Using the unnamed code with PBEsol, we calculate the longitudinal speed of sound of 11 crystals that contain nickel one by one until one comes to 5.992 km/s, within 0.060 km/s. The following table gives the known mean atomic mass for all candidates.

| candidate | mean atomic mass (u) |
|---|---|
| FeNiSb (half-Heusler) | 79 |
| GaNi9Ge2 (P-3m1) | 62 |
| Fe2Ni4Pt3 (C2/m) | 104 |
| ZnIn2Ni (P-3m1) | 88 |
| InNi2Cu (P4/mmm) | 74 |
| NiMoSi (half-Heusler) | 61 |
| MnAlFeNi (F-43m) | 49 |
| LuY3Ni4Sb4 (P-43m) | 97 |
| Ni6Cu2C (Fm-3m) | 55 |
| Ni5GeAs (P4/mmm) | 63 |
| Ni4W (I4/m) | 84 |

Candidates are chosen using a trend seen in earlier results for crystals that contain nickel. Those with a higher mean atomic mass mostly show a lower longitudinal speed of sound.

The first result, for Fe2Ni4Pt3, is 5.093 km/s. Too low. The next choice is Ni4W, whose mean atomic mass of 84 u is lower, and its result is 5.775 km/s. A straight line through the last two results puts the target at a mean atomic mass of about 78 u. Of the remaining candidates, FeNiSb comes nearest (79 u), and it gives 4.494 km/s. FeNiSb did not follow the expected trend: its result lies further from the target. Other factors besides the mean atomic mass matter, and the search continues. Since the value is below the target, we turn to MnAlFeNi, with a lower mean atomic mass of 49 u. It returns 6.896 km/s. A linear estimate from the last two results gives a mean atomic mass of about 60 u. The closest remaining candidate is NiMoSi, at 61 u, which yields 6.012 km/s. The result is close enough to 5.992 km/s, and this crystal completes the search.